Search over strain along [001] under uniaxial stress for a target mean nearest-neighbour distance of La2Co3 (Cmce)

We search for the strain along [001] under uniaxial stress that brings the mean nearest-neighbour distance of La2Co3 (Cmce) to 2.5671 Å ± 0.0006 Å, using PBEsol in the unnamed code. Only 0, +0.8, +1.6 and +2.4 % can be used as settings for the runs.

A first calculation at 0 % returns 2.5785 Å. Since the first run, at the extreme setting, came out too high, the search can only move in one direction. +0.8 % comes next and gives 2.5743 Å. A straight line through the last two results puts the target near +2.17 %. We run the nearest available setting, +2.4 %, and get 2.5670 Å. With the result this close to 2.5671 Å, within the tolerance, no further runs are needed. The search took three runs.